**Selection among crystals that contain indium by mean nearest-neighbour distance**

The aim is to identify which of 15 crystals that contain indium has a mean nearest-neighbour distance of 2.60 Å, within 0.04 Å. The mean nearest-neighbour distance is calculated for one candidate at a time, using PET-MAD-S 1.6 in UPET. The following table lists the candidates and their known mean atomic mass.

| candidate | mean atomic mass (u) |
|---|---|
| Sc2In2P3F3 (C2) | 46.9 |
| AlGa3In4SbN7 (Pm) | 57.2 |
| InSe (rock salt) | 96.9 |
| GaIn5Sb3AsP2 (Pm) | 95.5 |
| In4BAs2N3 (R3m) | 66.2 |
| Ga5In3C6 (Pm) | 54.7 |
| Al4InAs3P2 (R3m) | 50.9 |
| Ti3In (P6_3/mmc) | 64.6 |
| Al3InAs4 (P-43m) | 61.9 |
| InTl2Cl3 (Cmmm) | 105.0 |
| Al6GaInN8 (Pm) | 28.7 |
| YGaIn2N4 (P3m1) | 55.5 |
| Sc3In2N5 (Immm) | 43.5 |
| AlIn3As2P2 (R3m) | 72.9 |
| La4MgIn3Ag8 (Pm-3m) | 111.7 |

For crystals that contain indium, previous results indicate that the mean nearest-neighbour distance is mostly larger where the mean atomic mass is higher. The next candidate is chosen on this basis. For Sc2In2P3F3, the first crystal considered, the calculation gives 2.27 Å. Since the result falls short of the target, the next candidate should have a higher mean atomic mass. In4BAs2N3, at 66.2 u, is selected and yields 2.11 Å. The result for In4BAs2N3 moved away from the target, contrary to the rule of thumb, which shows that the mean atomic mass is not the only factor. The search continues. As the result is too low, a candidate with a higher mean atomic mass is taken next. For GaIn5Sb3AsP2 (95.5 u), the calculation gives 2.61 Å. With this result the search is complete after three runs. The crystal matches 2.60 Å within the tolerance.